## On the pressure at which W2Te2SeS (P3m1) attains a set minimum direct gap

The pressure is to be found at which W2Te2SeS (P3m1) has a minimum direct gap of 1.111 eV, within 0.004 eV. Calculations are done with rev-vdW-DF2 in Quantum ESPRESSO 7.5. Runs can be performed at the following settings only: 0, 0.5, 1 and 2 GPa.

First, 0 GPa is tried, giving 1.091 eV. The result from the first run, made at one end of the settings, is too low. The search is thus confined to one side, and 1 GPa follows. The value obtained is 1.134 eV.

A linear estimate from the last two runs puts the target near 0.47 GPa. The closest setting available is 0.5 GPa, which gives 1.113 eV. This result lies within the tolerance, so no further runs are needed. Total: three runs.